We look for the biaxial strain in the (001) plane that gives Fe2CoPd (P4/mmm) a volume per atom of 12.55 Å³, within 0.02 Å³. Each run is a PET-OMat-S calculation in UPET. You can run the calculation at -4.5, -3, -1.5 and 0 %, but at no other setting.

Run 1 is at 0 %. We get 12.68 Å³. The value so far is too high. Since stretching a crystal usually gives it more volume, we move to -3 %. It gives 12.46 Å³.

We draw a straight line through the last two results. It meets the target at about -1.8 %. We run at -1.5 %, the closest setting we have, and get 12.56 Å³. This is within the tolerance, so the search ends.